**Screening of crystals that contain titanium for a target formation energy**

This section searches 14 crystals that contain titanium for a formation energy of -1.013 eV/atom within 0.100 eV/atom, calculating one candidate at a time with r2SCAN+D3(BJ) in the unnamed code. The following table lists the candidates together with their mean nearest-neighbour distance, taken from earlier calculations.

| candidate | structure | mean nearest-neighbour distance (Å) |
|---|---|---|
| HfTiV2Si8 | Cm | 2.4688 |
| Ca2TiSiO6 | Fm-3m | 1.9540 |
| Y3Ti3Al2C2 | P4mm | 2.3469 |
| TiReWMoS8 | Pmm2 | 2.3916 |
| TiNbSe | P4/nmm | 2.6431 |
| ZrTiP2Cl2 | Pm | 2.4787 |
| TiO2 | P3_221 | 1.8057 |
| Mg2TiSiO6 | R3 | 1.8482 |
| Ti3GaN2 | P6_3/mmc | 2.1837 |
| TiW3Te4S4 | Pm | 2.5156 |
| LiLaTi2O6 | P4/mmm | 2.0711 |
| Ti3Te4S2 | P1 | 2.5689 |
| Ti3VSi4 | Pmmm | 2.5574 |
| ZrHfTi2S8 | P-1 | 2.4545 |

For crystals that contain titanium, previous calculations indicate that the formation energy is mostly higher where the mean nearest-neighbour distance is larger. The candidates are selected on this basis.

The search begins with ZrHfTi2S8. Its formation energy is -1.717 eV/atom.

Too low a result calls for a larger mean nearest-neighbour distance. The candidate TiNbSe, at 2.6431 Å, gives -0.874 eV/atom.

The last two results, connected by a straight line, point to a mean nearest-neighbour distance of about 2.6120 Å. The next candidate is therefore Ti3Te4S2, whose mean nearest-neighbour distance of 2.5689 Å is closest. Its result is -0.953 eV/atom.

The crystal sought has thereby been found, after three runs in total.